This search looks for the biaxial strain in the (001) plane that brings the in-plane stress of GaIn3P4 (P-4m2) to 1.1 GPa, with a tolerance of 0.1 GPa, using PBE+D3 calculations run in GPAW. The calculations are restricted to the following settings: -1.6, -0.8, +0.8 and +1.6 %.

Starting at +1.6 %, we obtain 1.4 GPa.

Because more stretching needs more tensile stress, a result that is too high tells us which side of the range to try next. We therefore choose -0.8 % and obtain -0.8 GPa.

The target is enclosed by the runs at -0.8 % and +1.6 %. A run at +0.8 %, between these two, yields 0.7 GPa.

The search ends without a setting inside the tolerance. The target of 1.1 GPa falls between the results for +0.8 % and +1.6 %, which are adjacent among the available settings, yet both miss it. +1.6 % comes closest, with 1.4 GPa. Interpolating linearly between the two gives an estimate of about +1.26 %.